Which thickness of a film with (10-10) faces brings the mean nearest-neighbour distance of IrSn (NiAs type) to 2.5868 Å within 0.0030 Å? Runs with PBEsol in VASP answer this. We can only run the calculations at 3.5, 6.9, 10.4 and 13.8 Å.

We start at 13.8 Å. The result is 2.6537 Å. The first run used an end setting and gave a value that was too high. Only settings on one side remain. The next is 10.4 Å, which gives 2.6424 Å. The value moved toward the target but stopped short. At 3.5 Å, further on, it is 2.5870 Å. That matches 2.5868 Å within the tolerance, and the search is done.